### A search among single layers for a crystal with a given electron affinity

Aim of this experiment: find, among 8 single layers, one with an electron affinity of 3.61 eV (tolerance 0.10 eV). Method: PBEsol in Quantum ESPRESSO, one candidate after the other.

For each candidate, the band gap is known from previous calculations, as listed here.

| candidate | band gap (eV) |
|---|---|
| Na2SnH6O6 | 3.99 |
| SnSiO3 | 3.73 |
| Bi4Sb2Se9 | 0.54 |
| InBr | 2.26 |
| HfS3 | 0.97 |
| TiSn2S6 | 0.52 |
| CdPbBr4 | 2.96 |
| B3PN2 | 2.00 |

Among single layers, a larger band gap mostly goes with a smaller electron affinity, as earlier results show. We use this to choose which candidate to calculate.

1. For TiSn2S6, the first candidate, the electron affinity is 5.84 eV.
2. We are above the target and go to a larger band gap: the calculation for CdPbBr4, with a band gap of 2.96 eV, yields 3.75 eV.
3. The result is above the target. We therefore choose a candidate with a larger band gap, namely SnSiO3 (3.73 eV), and obtain 1.91 eV.

After three runs, the search comes to an end without finding the crystal. With a target of 3.61 eV, the results and the guiding rule narrow the band gap to the range from 2.96 eV to 3.73 eV. None of the candidates not yet computed lies inside it. The result closest to the target was that of CdPbBr4, at 3.75 eV.